The task was to find which of 14 crystals of space group P6_3mc has a band gap of 1.9 eV, within 0.1 eV. The band gap was calculated for one candidate at a time with PBE0@PBE in GPAW. Structural relaxation had been done separately, with PBEsol.

Known values of the mean atomic mass for the candidates are tabulated below.

```
candidate  mean atomic mass (u)
ZnS                       48.72
HfC                       95.25
Zn2CdSe3                  80.01
ZnTe                      96.49
SiCO4                     17.35
ZnO                       40.69
GaAl3N4                   25.84
MgZn2O3                   33.84
Mg2Pd3O8                  38.14
Ga3As2P                   65.00
ZnSe                      72.18
AlGa2N3                   34.74
Zn2CdTe3                 104.33
KMgSb                     61.72
```

The choice was guided by earlier results for crystals of space group P6_3mc, among which a higher mean atomic mass mostly went with a smaller band gap.

1. The first candidate was Zn2CdSe3, with a band gap of 2.5 eV.
2. With the result too high, the search moved to a higher mean atomic mass: HfC (95.25 u), which gave 1.9 eV.

This crystal matched the requirement, and the search ended after two runs.